Si2GeC (Pmn2_1): reaching a target lattice parameter c by varying the share of Si replaced by In

The aim is a lattice parameter c of 5.068 Å for Si2GeC (Pmn2_1), within 0.010 Å, by changing the share of Si replaced by In. Each setting was calculated with SevenNet-0, using SevenNet 0.13.0. One thing to be aware of is that the setting cannot be varied freely. Runs are possible at 0, 6.25, 12.5 and 25 % and at no other values.

The first run, at 0 %, gives 5.002 Å. Starting at an extreme setting has a useful consequence here: the value was too low, so every remaining candidate lies on the same side. The next run used 12.5 % and returned 5.070 Å. That is within the tolerance, so the search stops here.